## Screening single layers that contain iodine for a required electron affinity

Using HSE06@PBE in GPAW 26.7.0, we calculate the electron affinity of 9 single layers that contain iodine one by one until we find a value within 0.090 eV of 4.651 eV. Keep in mind that the geometries come from an earlier relaxation with rev-vdW-DF2.

The band gaps of the candidates, known from earlier calculations, are as follows:

```
candidate,band gap (eV)
TlI,3.41
TlAuI4,1.37
InI,2.86
GeSnPI,1.52
Ge2IN,1.36
LiAgReI6,1.79
PbIF,3.13
PbI2,3.25
GeI2,2.87
```

For single layers that contain iodine, previous results indicate that the electron affinity mostly falls as the band gap rises: a larger band gap tends to mean a smaller electron affinity. The choice of candidate follows this trend.

The first candidate is TlAuI4, and its electron affinity comes out at 5.082 eV.

Too high. We move to a crystal with a larger band gap, namely LiAgReI6 (1.79 eV), which gives 4.594 eV.

This is close enough to the target, and the search among the candidates ends here after two runs.